# Searching over the pressure for a chosen lattice parameter a of SrSe (rock salt)

Here the goal is a lattice parameter a of 6.1886 Å for SrSe (rock salt), within 0.0080 Å, and the setting to vary is pressure. All runs use optB88-vdW in SIESTA 5.4.2. Runs were only possible at 0, 1, 2 and 4 GPa, so the answer is limited to those points.

A first run at 4 GPa yields 6.1189 Å. Given that pressure usually shortens the lattice parameters and that the result is too low, 2 GPa is next. That run returned 6.1902 Å.

That is within tolerance of the target, so the search stops here. By interpolation between the runs, the setting for exactly 6.1886 Å is near 2.04 GPa.